The task is to find the shear strain between [110] and [001] at which AlSb (zinc blende) has a band gap of 1.090 eV, within 0.007 eV. The runs use AM05 in Elk. The crystal structures were relaxed beforehand with a different method, HSE06. Only the following settings are available: 0, +0.75, +1.5 and +2.25 %.

A first calculation at 0 % yields 1.226 eV. A value that is too high at an end setting leaves one direction open. The search takes that direction. +0.75 % gives 1.194 eV.

Not far enough yet. Continuing in the same direction, the run at +1.5 % gives 1.156 eV. By a linear estimate the target lies near +2.80 %. The nearest setting available is +2.25 %. Result: 1.088 eV. This lies within the tolerance. The search ends.